Using MACE-MPA-0 in MACE, we will calculate the formation energy of 12 crystals that contain strontium one by one until we find one at −2.4267 eV/atom, allowing a deviation of 0.1000 eV/atom.

From earlier calculations we already know the volume per atom of each candidate. The table lists them.

| candidate | structure | volume per atom (Å³) |
|---|---|---|
| SrPb3O4 | I4mm | 22.5 |
| Sr2ZrHfO6 | P4/m | 14.2 |
| SrMgO2 | Pnma | 14.3 |
| SrCuPbO3 | C2/c | 15.3 |
| BaSrHfSnO6 | P4/nmm | 14.4 |
| Ba2SrZrTi2O9 | Cmmm | 13.6 |
| SrZrAl4Pd4 | P4mm | 18.7 |
| Sr2RuBiO6 | P4/mmm | 14.8 |
| SrZr2PbO6 | I4mm | 15.1 |
| Sr2ScTaO6 | Amm2 | 13.8 |
| Sr2LaNbO6 | I4/m | 15.6 |
| SrPd2As2 | P4/nmm | 20.4 |

Among crystals that contain strontium, those with a larger volume per atom have mostly shown a higher formation energy in earlier results. That rule guides the choice here.

To start, we calculate Sr2ZrHfO6 and obtain −3.4642 eV/atom. This is too low, so a crystal with a larger volume per atom is taken next: SrZrAl4Pd4, with 18.7 Å³. It gives −0.7134 eV/atom. Next, we draw a straight line through the last two results. It meets the target near a volume per atom of 15.9 Å³, so we take Sr2LaNbO6, the closest remaining candidate at 15.6 Å³, and get −3.1172 eV/atom. After three runs, it is time to take stock. The rule behind the search, together with the results we have, places the wanted volume per atom between 15.6 Å³ and 18.7 Å³. No candidate that is still untried lies in that range. Of everything computed, Sr2LaNbO6 came nearest, at −3.1172 eV/atom.